### Finding a crystal with a chosen density among crystals of space group R-3m

To find which of 13 crystals of space group R-3m has a density of 4.45 g/cm³ within 0.30 g/cm³, candidates are calculated one at a time with PBEsol in Quantum ESPRESSO.

The candidates and their known mean atomic mass are as follows:

| candidate | mean atomic mass (u) |
|---|---|
| YOF | 41.3 |
| TaV2B6 | 38.6 |
| ScAlN2 | 25.0 |
| Nb4C3 | 58.2 |
| Rh4SbAs | 101.4 |
| Ta4Nb3C7 | 77.6 |
| TaNb | 136.9 |
| ZrHgH6 | 37.2 |
| IrRu3 | 123.9 |
| Zr2Hf2VN5 | 66.0 |
| Zr2SeN | 68.9 |
| As | 74.9 |
| NaInH4 | 23.6 |

Earlier results for crystals of space group R-3m show that those with a higher mean atomic mass mostly have a higher density. This guides the choice of the next candidate.

The search starts with Zr2SeN, whose density comes out as 7.29 g/cm³. To bring the value down, a crystal with a lower mean atomic mass is chosen: TaV2B6, at 38.6 u. It gives 7.82 g/cm³. With TaV2B6, the value moved the wrong way despite the rule of thumb, showing that the mean atomic mass alone does not decide the outcome. The search continues from here. Since the value is too high, the search turns to a lower mean atomic mass, choosing NaInH4 (23.6 u). It gives 3.50 g/cm³. By a linear estimate from the last two results, the target lies near a mean atomic mass of 26.9 u. The closest remaining candidate is ScAlN2 (25.0 u), which gives 4.26 g/cm³. That matches the target of 4.45 g/cm³, and the search stops with this crystal.